At which strain along [100] under uniaxial stress does the density of Al2In2Sb2AsP (Pmm2) reach 4.76 g/cm³, within 0.01 g/cm³? Calculations with PET-MAD-S 1.6 in UPET 0.3.1 answer this. Only the settings -4.5, -3, -1.5 and 0 % are available for a run, and the search stays within them.

The first run, at -1.5 %, gives 4.73 g/cm³. The current result is too low. Since stretching a crystal usually lowers its density, the next run moves to -4.5 %, which gives 4.80 g/cm³. Drawing a straight line through the last two results, we expect the target at about -2.8 %. The closest setting we can use is -3 %, which yields 4.76 g/cm³. The result falls within the tolerance, which completes the search.

We now gather the runs described so far into one table, keeping the order in which they are carried out.

```
strain (%)  density (g/cm³)
-1.5                   4.73
-4.5                   4.80
-3                     4.76
```